Matching a target energy above the bulk within single layers that contain bromine

Question: which of the 12 single layers that contain bromine reaches an energy above the bulk of 0.240 J/m², within 0.009 J/m²? It is answered by calculating one candidate at a time with r2SCAN+D3(BJ) in VASP. The mean nearest-neighbour distance of each candidate is known from earlier calculations:

| candidate | mean nearest-neighbour distance (Å) |
|---|---|
| NbSeSBr2 | 2.4600 |
| ZnCdBr2Cl2 | 2.5555 |
| La2GeBr2 | 3.0771 |
| TiPBr | 2.4948 |
| InBr3 | 2.6943 |
| Cd3Br4Cl2 | 2.7130 |
| BiBr3 | 2.8786 |
| WAsBr | 2.5798 |
| Ag2IBr | 2.7774 |
| IrBr3 | 2.4972 |
| SbBr3 | 2.5924 |
| AuBr | 2.4834 |

To choose the next candidate, use the trend seen earlier for single layers that contain bromine: those with a larger mean nearest-neighbour distance mostly have a lower energy above the bulk.

Starting with AuBr, the result is 0.271 J/m². The result lies above the target, so ZnCdBr2Cl2, whose mean nearest-neighbour distance is larger at 2.5555 Å, is tried. It gives 0.199 J/m². By a linear estimate from the last two results, the target lies at a mean nearest-neighbour distance near 2.5144 Å. Closest among the rest is IrBr3, at 2.4972 Å, which gives 0.240 J/m². Since this result meets the target within the tolerance, this crystal is the answer.